The task is set for Al4As3P (Pmm2). At which biaxial strain in the (001) plane does its maximum zone-centre phonon frequency without LO shift come to 408.25 cm⁻¹, within 0.80 cm⁻¹? Calculations with PBEsol in Quantum ESPRESSO 7.5 are used to answer this. Calculations can be carried out at 0, +1, +2 and +3 %, and at no other settings.

The search is started at 0 %. The result is 413.60 cm⁻¹.

Too high a value was returned by the first run. That run had been made at an extreme setting. For this reason the remaining candidates all lie on one side, and +2 % is taken next. The result is 403.68 cm⁻¹.

A straight line through the last two results points to about +1.1 %. The closest available setting, +1 %, gives 408.71 cm⁻¹.

This lies within the tolerance of the target. The search is finished after three runs.